Which of 11 crystals of space group P2_1/c has a band gap of 1.24 eV, within 0.20 eV, is determined by calculating the band gap of one candidate at a time with rVV10 in the unnamed code. The mean atomic mass of each candidate is already known and is listed below.

| candidate | mean atomic mass (u) |
|---|---|
| H3CI | 28 |
| ZrSe2 | 83 |
| H3CF | 7 |
| CaH6C2 | 8 |
| H3CBr | 19 |
| H4CSN2 | 10 |
| H3CCl | 10 |
| CdH6C2 | 16 |
| ZnPb2H6 | 54 |
| H3C3S | 10 |
| H7C11N | 8 |

Within crystals of space group P2_1/c, earlier results associate a higher mean atomic mass mostly with a smaller band gap, which guides the choice.

The search begins with H3CBr, which gives 4.03 eV. This is above the target, so a crystal with a higher mean atomic mass is taken next: ZnPb2H6, with a mean atomic mass of 54 u. It gives 1.23 eV. The value is within the tolerance of the target, so this is the crystal that was looked for, and two runs were needed.